The question addressed was at which isotropic strain the shortest interatomic distance of BAs (zinc blende) attains 2.059 Å, within 0.003 Å. It was answered by r2SCAN calculations performed with the unnamed plane-wave code. For this search, computations are limited to the settings -3, -2.5, -2, -1.5, -1, -0.5 and 0 %.

The starting point was 0 %, for which 2.071 Å was found.

A value that is too high has been obtained up to this point. Since stretching the lattice lengthens the bonds, the setting −1.5 % is selected next, and the result is 2.040 Å.

A straight line through the last two runs reaches the target at about −0.58 %. The nearest available setting, −0.5 %, was used next and gave 2.061 Å.

The target of 2.059 Å is thus met within the tolerance, and the search is ended after three runs.

The runs are summarized below in chronological order.

| strain (%) | shortest distance (Å) |
|---|---|
| 0 | 2.071 |
| −1.5 | 2.040 |
| −0.5 | 2.061 |